**On finding a specified density among crystals of the CsCl type**

This section searches 14 crystals of the CsCl type for a density of 13.488 g/cm³ within 0.400 g/cm³, calculating one candidate at a time with PET-OMAD-S in UPET 0.3.1.

For all candidates the mean atomic mass is available in advance. It is listed below.

| candidate | mean atomic mass (u) |
|---|---|
| ReMo | 141.1 |
| InPd | 110.6 |
| GaPd | 88.1 |
| BeCu | 36.3 |
| NbAg | 100.4 |
| NbPt | 144.0 |
| TiSe | 63.4 |
| SrLi | 47.3 |
| RbCl | 60.5 |
| AgSn | 113.3 |
| ZrZn | 78.3 |
| VW | 117.4 |
| InAg | 111.3 |
| AlPd | 66.7 |

Earlier results for crystals of the CsCl type show that those with a higher mean atomic mass mostly have a higher density. This guides the choice of the next candidate. For ZrZn, the first candidate, the calculation gives 7.293 g/cm³. Since the value is too low, the search moves to a higher mean atomic mass and takes ReMo (141.1 u), which yields 15.625 g/cm³. The last two results, connected by a straight line, point to a mean atomic mass of about 125.0 u. The next candidate is therefore VW, whose mean atomic mass of 117.4 u is closest. Its result is 13.716 g/cm³. The crystal thus meets the target of 13.488 g/cm³, and no further candidate is examined.